Among 12 crystals of three elements, one is sought whose mean nearest-neighbour distance is 2.394 Å, within 0.030 Å. Each candidate is calculated in turn, using PBEsol in the unnamed plane-wave code.

The candidates and their known values of mean atomic mass are shown below.

```
candidate	structure	mean atomic mass (u)
AlAgTe2	I-42d	97.5
HfNb2C	P6_3/mmc	94.1
In2AsP	Pmn2_1	83.9
ZrCo3B2	P6/mmm	48.3
Al6WMo	P4/mmm	55.2
Al2CuB6	R-3m	20.3
TlCu2Te2	I4/mmm	117.3
Ti4SiC3	P6_3/mmc	31.9
SiSnC8	Cm	24.3
GaInN2	Pmc2_1	53.1
InBiS2	P2_1/m	97.0
Mg2SeS	R-3m	39.9
```

Among crystals of three elements, the mean atomic mass and the mean nearest-neighbour distance mostly rise together. So a higher mean atomic mass points to a larger mean nearest-neighbour distance. This guides the next choice.

1. The first candidate is Ti4SiC3. Its mean nearest-neighbour distance comes out as 2.167 Å.
2. This lies below the target. A crystal with a higher mean atomic mass is tried next: GaInN2, at 53.1 u. The result is 1.999 Å.
3. This is further from the target than before, although the rule of thumb said otherwise. The case of GaInN2 shows that the mean atomic mass is not all that counts. The search goes on. With the result too low, I turned to HfNb2C, which has a higher mean atomic mass (94.1 u), and obtained 2.410 Å.

This crystal is the one sought. The search took three runs.